The in-plane stress of SrHfCu10 (P6/mmm) as a function of biaxial strain in the (10-10) plane

At which biaxial strain in the (10-10) plane does the in-plane stress of SrHfCu10 (P6/mmm) reach 2.16 GPa, within 0.20 GPa? This is answered by calculations with SevenNet-l3i5 in SevenNet 0.13.0. Only the settings -1.5, -0.75, +0.75 and +1.5 % can be computed.

A first calculation at -1.5 % gives -2.44 GPa. The current value is too low, and more stretching needs more tensile stress. Accordingly, -0.75 % is chosen next. It gives -1.20 GPa. From a linear estimate based on the last two runs, the target should be reached at roughly +1.28 %. The nearest available setting is +1.5 %, so the next run is made there. It gives 2.21 GPa. The result lies within the tolerance of the target value, and the search stops after three runs.